Which of the films with (010) faces has the desired surface energy?

Calculations with HSE06 in the unnamed code are used to identify which of 10 films with (010) faces reaches a surface energy of 0.29 J/m², within 0.07 J/m², by taking the candidates one at a time.

Before the search begins, it helps to recall the mean nearest-neighbour distance of each candidate, which earlier calculations have already provided. These values are given in the following table.

| candidate | crystal structure | film | mean nearest-neighbour distance (Å) |
|---|---|---|---|
| HfO2(010) | Pnma | 4.9 Å | 2.0051 |
| Ga2In2Te5S(010) | Cm | 4.2 Å | 2.5628 |
| Li2O(010) | Pnma | 7.7 Å | 1.8647 |
| CaO2(010) | C2/c | 5.3 Å | 1.7337 |
| TaGaO4(010) | P2/c | 11.2 Å | 1.8934 |
| Sc2TeS2(010) | Immm | 5.1 Å | 2.5360 |
| Ga2O3(010) | Pbcn | 5.0 Å | 1.8689 |
| IrGeP(010) | Pmn2_1 | 10.8 Å | 2.3192 |
| MgSn2Pb2Se5(010) | Imm2 | 12.0 Å | 2.7462 |
| CdSiN2(010) | Pna2_1 | 16.7 Å | 1.8467 |

Among films with (010) faces, a larger mean nearest-neighbour distance has mostly gone together with a lower surface energy in earlier results, and the search uses this to decide which candidate to try.

For the first candidate, Ga2O3(010), the surface energy is found to be 1.46 J/m².

Being above the target, the result points toward a larger mean nearest-neighbour distance, so we calculate Sc2TeS2(010) (2.5360 Å) and find 0.31 J/m².

Because this result meets the target of 0.29 J/m² within the tolerance, this crystal is the one the search was after.